Adjustment of thickness of a film with (11-20) faces to set the work function of NbN (WC type)

The aim was to find the thickness of a film with (11-20) faces at which the work function of NbN (WC type) reached 4.098 eV, within 0.010 eV. This was answered with LDA calculations in Quantum ESPRESSO 7.5. The crystal structures had been relaxed with PBE beforehand. Runs were possible only at the following settings: 4.4, 5.9, 7.4 and 8.9 Å.

The first run, at 5.9 Å, gave 4.291 eV. The result exceeded the target, but a single run gave no direction. A second run at 8.9 Å gave 4.350 eV. Since the last step went the wrong way, 4.4 Å, on the opposite side, was tried next. It gave 4.100 eV. That met the target of 4.098 eV within the tolerance, so the search stopped.